The question is which pressure brings the density of states near the Fermi level of Fe2GeP (P-6m2) to 0.854 states/eV per atom, within 0.003 states/eV per atom. Calculations with WC in FLEUR answer it. All crystal structures come from an earlier relaxation with PBEsol. Runs are possible only at 0, 2.5, 5, 7.5 and 10 GPa.

The search starts at 0 GPa. The result is 0.928 states/eV per atom.

The first setting lay at the edge of the range. The resulting value was too high. The search could only continue in one direction. It continued with 5 GPa. The value there is 0.883 states/eV per atom.

Fitting a straight line to the last two points puts the target at about 8.2 GPa. The run at 7.5 GPa, the nearest option, gives 0.864 states/eV per atom.

Right direction, too small a step. The next setting is 10 GPa. It yields 0.847 states/eV per atom.

The search finds no suitable setting. 7.5 GPa and 10 GPa are adjacent, and 0.854 states/eV per atom lies between their results. Both miss the tolerance. The best of the two is 10 GPa, at 0.847 states/eV per atom. A linear estimate places the target at about 9.0 GPa.